# Finding the share of Se replaced by Te at which In4Se3S (Pm) reached a chosen lattice parameter b

The question was at which share of Se replaced by Te In4Se3S (Pm) would have a lattice parameter b of 4.1733 Å, to within 0.0100 Å. Calculations with MACE-MPA-0+D3(BJ) in MACE were used to answer it. We were able to run the calculations at 0, 33.3, 66.7 and 100 % and at no other settings.

At 33.3 %, the first calculation gave 4.0376 Å. The value was below the target. Since one run could not show the direction, a second run was made at 66.7 %, which gave 4.1119 Å. The last two runs, joined by a straight line, pointed to about 94 %. Since the nearest available setting was 100 %, the run was made there. It gave 4.1794 Å. The result was within the tolerance, and the search ended here after three runs.

For reference, the runs from this section were collected in the following table in the order they were made.

```
share replaced (%)   b (Å)
33.3                4.0376
66.7                4.1119
100                 4.1794
```